Take BiSbSeO2 (Cmmm). We change its biaxial strain in the (001) plane until the mean nearest-neighbour distance is 2.4619 Å, within 0.0010 Å. The calculations are PBEsol, done in SIESTA. There are runs at -2.25, -1.5, -0.75 and 0 %. Those are the only settings we can use.

The search begins at 0 %, which gives 2.4674 Å. Right now we are too high. From physics, stretching a crystal usually moves its atoms apart. So the next run should use −0.75 %. That run gives 2.4616 Å. That result falls inside the tolerance. The search ends here, with two runs in total. If we interpolate between the runs, we get about −0.711 % for exactly 2.4619 Å.